## Searching crystals of space group P3m1 that contain sulfur for a given minimum optical phonon frequency

To find which of 13 crystals of space group P3m1 that contain sulfur reaches a minimum optical phonon frequency of 39.61 cm⁻¹ (within 2.00 cm⁻¹), I calculated candidates one after the other using r2SCAN in the unnamed code. I have listed the mean nearest-neighbour distance for every candidate below, as known from earlier calculations.

| candidate | mean nearest-neighbour distance (Å) |
|---|---|
| Cd2Hg2SeS3 | 2.569 |
| Zn3SeS2 | 2.356 |
| MgZn5Se2S4 | 2.358 |
| Hg6Te3Se2S | 2.704 |
| Cd3SeS2 | 2.568 |
| Zn2BeSe2S | 2.308 |
| Zn6SeS5 | 2.343 |
| MgCdSeS | 2.505 |
| Hg6SeS5 | 2.576 |
| Zn3CdS4 | 2.353 |
| AlAgS2 | 2.412 |
| MgCd5S6 | 2.520 |
| Mg3SeS2 | 2.474 |

Among crystals of space group P3m1 that contain sulfur, a larger mean nearest-neighbour distance has mostly gone with a lower minimum optical phonon frequency in earlier results. That steered which candidate I picked next.

The first candidate was Zn2BeSe2S, and its minimum optical phonon frequency came out as 52.60 cm⁻¹. That is too high, so the next candidate needed a larger mean nearest-neighbour distance: AlAgS2, with 2.412 Å. It gave 34.42 cm⁻¹. Drawing a straight line through the last two points suggests a mean nearest-neighbour distance of roughly 2.382 Å. The closest remaining candidate is MgZn5Se2S4, at 2.358 Å, which gave 33.56 cm⁻¹. With MgZn5Se2S4, the value went the wrong way despite the rule of thumb. The mean nearest-neighbour distance evidently isn't the whole story. Since the result was too low, I moved to a crystal with a smaller mean nearest-neighbour distance, Zn6SeS5 (2.343 Å), and got 39.57 cm⁻¹. This one fits, and the search ended after four runs.